We want to find the biaxial strain in the (10-10) plane at which the band gap of GaAlN2 (P3m1) reaches 2.702 eV, within 0.007 eV. We answer this with calculations using LDA in VASP. The relaxation of the structures was done beforehand, with PBE. The runs are limited to -2.4, -1.6, -0.8 and 0 %.

We begin with a run at 0 %. It gives 2.596 eV. The search started at one end of the range, and the result was too low. That leaves only the settings on one side. I chose −1.6 % for the next run. The result was 2.704 eV. This is within the tolerance, and the search is finished. An interpolation between the runs puts the exact value of 2.702 eV at about −1.570 %.